### Search over share of Pb replaced by Ta for the mean nearest-neighbour distance of SiGe4Pb3 (P-43m)

Target for SiGe4Pb3 (P-43m): mean nearest-neighbour distance of 2.491 Å, tolerance 0.010 Å. The setting varied is share of Pb replaced by Ta. Calculations use PET-OMat-S in UPET. Only 0, 33.3, 66.7 and 100 % are open for calculation.

At 100 % the result is 2.470 Å. Too low on the first run, which already used an extreme setting. The search can only continue on the opposite side. 66.7 % gives 2.522 Å. The target of 2.491 Å is bracketed by the neighbouring settings 66.7 % and 100 %, yet both results miss the tolerance. The nearer one is 100 %, giving 2.470 Å. A straight line between them reaches 2.491 Å at about 87 %. No available setting meets the target.